Which of 16 crystals that contain aluminium has a Young's modulus of 346.9 GPa, within 10.0 GPa? To answer this, MACE-MPA-0 calculations in MACE were run for one candidate at a time.

Each candidate's formation energy, as obtained in earlier calculations, is given in the following table.

| candidate | structure | formation energy (eV/atom) |
|---|---|---|
| TiAl2Co | R3m | −0.1544 |
| Al3GaIn2N6 | P1 | −0.8042 |
| MgAl2N2 | R-3m | −0.9566 |
| Al2Ga4PN5 | P3m1 | −0.6005 |
| YAl3N4 | Cmmm | −1.1751 |
| AlCo6Cu | P4/mmm | −0.0255 |
| NbAl5Ir2 | I4/mmm | −0.6351 |
| AlGaIn5N7 | R3m | −0.1712 |
| NbAl6Mo | Cmmm | −0.3639 |
| Sc2AlGa3PN5 | P3 | −0.9508 |
| Al6Cu2Ru | I4/mmm | −0.2499 |
| AlIn3Sb3As | R3m | −0.1601 |
| HfVAlC | P3m1 | −0.5428 |
| EuZn2AlPt | Imm2 | −0.5966 |
| AlCoMo2 | F-43m | −0.0461 |
| V4AlGaB4 | Cmmm | −0.6175 |

Earlier data on crystals that contain aluminium linked a higher formation energy with a lower Young's modulus in most cases. This relation, limited to crystals that contain aluminium, directed the search.

1. The first candidate was MgAl2N2, with a calculated Young's modulus of 191.7 GPa.
2. Too low. A lower formation energy was sought, and YAl3N4, at −1.1751 eV/atom, gave 340.3 GPa.

With this result inside the tolerance, the crystal was identified and no further candidates were examined. The search used two runs.